The aim is to find the strain along [0001] under uniaxial stress at which the minimum direct gap of GaAlN2 (P3m1) reaches 4.17 eV, within 0.02 eV. This is determined by a series of G0W0@PBE calculations in VASP 6.6.1. All structures were first relaxed using PBEsol, and the present calculations were performed on these relaxed structures. Within this study, a crystal can be evaluated at -2.4, -1.2, 0, +1.2 and +2.4 % only.

At +2.4 %, the initial calculation yields 4.03 eV. The initial calculation was made at an extreme setting and produced a value below the target. This leaves only settings on one side, and the search proceeds to +1.2 %, for which the result is 4.18 eV. With this result inside the tolerance, the search is complete after two runs.